We seek, among 12 crystals that contain magnesium, a crystal with an effective electron mass of 0.221 mₑ. A deviation of 0.005 mₑ is accepted. Each candidate is calculated separately with PBEsol+D3(BJ), using SIESTA. The table below gives the band gap of each candidate, taken from earlier calculations.

```
candidate    structure  band gap (eV)
Na4Mg2SeS3        Fmm2            2.7
MgHgSe2          P-4m2            0.8
Mg3ZnO4          Pm-3m            2.4
Mg6Cd2SeS7          Cm            2.4
CaMgS2          P4/mmm            2.2
Mg2BrCl3         P-6m2            2.7
Na2MgSeS    I2_12_12_1            2.6
KMgP            P4/nmm            2.0
Ca2MgO3          P-3m1            3.9
Mg5ZnO6           Cmmm            2.9
Mg2ZnCdO4         P3m1            0.9
MgS          rock salt            2.7
```

We draw on earlier results for crystals that contain magnesium. In these, a larger band gap usually comes with a larger effective electron mass. The search is guided accordingly.

First, MgS is calculated. Its effective electron mass is 0.320 mₑ. Too high. We move to a smaller band gap and select KMgP, with 2.0 eV. There the value is 0.282 mₑ. A straight line through the two latest results suggests a band gap of about 0.9 eV. Since Mg2ZnCdO4 lies nearest, at 0.9 eV, it is calculated next. The value is 0.223 mₑ. The search is complete after three runs. This is the crystal sought.